A maximum atomic spin moment of 3.17 μB, within 0.02 μB, is the target. The 8 candidates are crystals that contain manganese, and each is calculated individually with rSCAN in Quantum ESPRESSO 7.5. The crystal structures had been relaxed with PBEsol before these calculations.

For each candidate, the density of states near the Fermi level is available from earlier calculations. The table that follows gives these values.

\begin{tabular}{lr}
\hline
candidate & DOS within 0.2 eV of the Fermi level (states/eV per atom) \\
\hline
Mn2FeNi (P4/mmm) & 0.583 \\
Ti3MnS6 (R-3) & 0.338 \\
Mn3Ni2Pt3 (P4mm) & 0.414 \\
MnCo (P4/mmm) & 0.785 \\
Mn3Co3Ni2 (P4mm) & 0.571 \\
MnCo (CsCl type) & 0.777 \\
MnFe3 (P4/mmm) & 0.933 \\
La2MnFeO6 (R-3) & 0.212 \\
\hline
\end{tabular}

Within crystals that contain manganese, earlier results show a trend. Those whose density of states near the Fermi level is higher mostly have a maximum atomic spin moment that is smaller. This trend guides which candidate is taken next. The first calculation is for Mn2FeNi. It yields a maximum atomic spin moment of 3.43 μB. The result is above the target. The next candidate, MnCo (CsCl type), has a higher density of states near the Fermi level of 0.777 states/eV per atom and gives 3.17 μB. The result meets the target of 3.17 μB within the tolerance. This crystal is the one sought, and the search ends after two runs.